The biaxial strain in the (001) plane at which Cs2Pt3Se2S2 (Fmm2) reaches a chosen band gap

Using HSE06@PBE in GPAW, we calculate the band gap of Cs2Pt3Se2S2 (Fmm2) at several values of the biaxial strain in the (001) plane until it reaches 2.397 eV, within 0.005 eV. The crystal structures had been relaxed beforehand with a different method, PBEsol. Calculations are available only at -2, -1, 0, +1 and +2 %, so the answer has to be chosen from among these settings.

At -2 %, the first run gives a value of 2.353 eV.

We started at one end of the available settings, and the value there is too low. Only the settings on the opposite side can help, so the next run uses -1 % and yields 2.383 eV.

The last step went the right way but not far enough, so the next run is at 0 %, further on. It gives 2.409 eV.

No available setting meets the tolerance. The settings -1 % and 0 % are neighbours and their results bracket 2.397 eV, but both miss it by too much. The best we can offer is 0 %, which gives 2.409 eV, while linear interpolation between the two places the target at roughly -0.5 %.